Selecting from films with (11-20) faces by ionisation energy

The task is to find, among 9 films with (11-20) faces, one whose ionisation energy is 5.13 eV to within 0.04 eV. Each candidate is calculated in turn with r2SCAN in VASP 6.6.1. The structures used here had already been relaxed with another method, PBEsol.

Before starting, it helps to look at what is already known. The band gap of each candidate has been calculated before and is given below.

| candidate | crystal structure | film | band gap (eV) |
|---|---|---|---|
| BN(11-20) | wurtzite | 7.6 Å | 4.6 |
| Al5AsP2N2(11-20) | R3m | 3.6 Å | 2.2 |
| Pb2SeS(11-20) | P3m1 | 10.1 Å | 1.7 |
| MgCdTeS(11-20) | – | 8 Å, Te at the surface | 1.8 |
| Sc2TeSeO(11-20) | R3m | 5.5 Å | 1.7 |
| B2SbAs(11-20) | R3m | 8.9 Å | 0.5 |
| Ge3TeSeS(11-20) | P3m1 | 9.9 Å | 0.6 |
| MnTe(11-20) | wurtzite | 4.4 Å | 1.3 |
| AlSb(11-20) | wurtzite | 13.1 Å | 1.3 |

Among films with (11-20) faces, a larger band gap has mostly gone with a higher ionisation energy in earlier results. This tells us where to look first.

Our first calculation is for Al5AsP2N2(11-20), with a result of 5.65 eV. Since we are above the target, we move to a smaller band gap. The candidate is MnTe(11-20) (1.3 eV), and it gives 5.10 eV. This result agrees with 5.13 eV within the tolerance, and the search ends with this crystal after two runs.